Screening of crystals of space group P-3m1 for a chosen value of the mean nearest-neighbour distance

I ask which of 12 crystals of space group P-3m1 has a mean nearest-neighbour distance of 2.166 Å, within 0.030 Å, and calculate the mean nearest-neighbour distance one candidate at a time with MACE-MPA-0+D3(BJ) in MACE 0.3.16. The following table lists the mean atomic mass of all candidates, which is known beforehand.

| candidate | mean atomic mass (u) |
|---|---|
| LaAl2BiO6 | 49.8 |
| Ba3Zr2TiO9 | 52.4 |
| ZnAl2GeO6 | 28.8 |
| Sr3ZrTi2O9 | 39.6 |
| ZnAl2SiO6 | 24.3 |
| ZrSn2S6 | 57.9 |
| SrMg2N2 | 32.8 |
| BaSr2ZrTi2O9 | 42.9 |
| In4SeS3 | 79.3 |
| Rb2LiFeF6 | 34.8 |
| ZnAl2SnO6 | 33.4 |
| Ga2NiS4 | 46.6 |

Since earlier results for crystals of space group P-3m1 mostly pair a higher mean atomic mass with a larger mean nearest-neighbour distance, I use the mean atomic mass to pick which candidate to try.

I begin with Ba3Zr2TiO9 and find a mean nearest-neighbour distance of 2.219 Å. Too high. A crystal with a lower mean atomic mass comes next, namely Ga2NiS4 at 46.6 u, which gives 2.279 Å. Against expectation, Ga2NiS4 moves the result away from the target. The mean atomic mass clearly does not tell the whole story. Since the value is too high, the next candidate should have a lower mean atomic mass. I take Sr3ZrTi2O9 (39.6 u), which yields 2.127 Å. From a linear estimate based on the last two results, I expect the target near a mean atomic mass of 41.4 u. The nearest remaining candidate is BaSr2ZrTi2O9, at 42.9 u, which yields 2.148 Å. The value agrees with 2.166 Å within the tolerance, so this crystal is the answer to the search.